### Which of the crystals that contain zirconium has the wanted formation energy

We search 12 crystals that contain zirconium for a formation energy of -0.574 eV/atom, allowing 0.060 eV/atom. The candidates are calculated one after another with PET-OMAD-S, using UPET 0.3.1.

Earlier calculations give the volume per atom of each candidate, as listed in the table below.

| candidate | structure | volume per atom (Å³) |
|---|---|---|
| Zr3C2 | R-3c | 15.069 |
| ZrTi2N3 | P2/m | 10.184 |
| ZrHfNbN3 | Imm2 | 11.229 |
| ScZr2B6 | R-3m | 9.986 |
| ZrTiTaAl5 | P4/mmm | 16.551 |
| ZrTaSi2 | Pmmm | 16.442 |
| Zr2Ru3MoSi3 | Amm2 | 14.924 |
| ZrHfGa | Ima2 | 19.428 |
| ZrSn3Se8 | R-3m | 25.999 |
| ZrHf3S8 | I-42m | 20.023 |
| MgScZr6Si8 | C2 | 17.327 |
| ZrHf2TiN4 | Cm | 11.001 |

For crystals that contain zirconium, earlier results show that volume per atom and formation energy mostly rise together: a larger volume per atom usually means a higher formation energy. The choice follows from this. We begin with ZrHf3S8. Its formation energy comes out as -1.378 eV/atom. This is too low, so the next candidate should have a larger volume per atom: ZrSn3Se8, with 25.999 Å³. It gives -0.554 eV/atom. Since this result lies within the tolerance, this crystal is the one sought.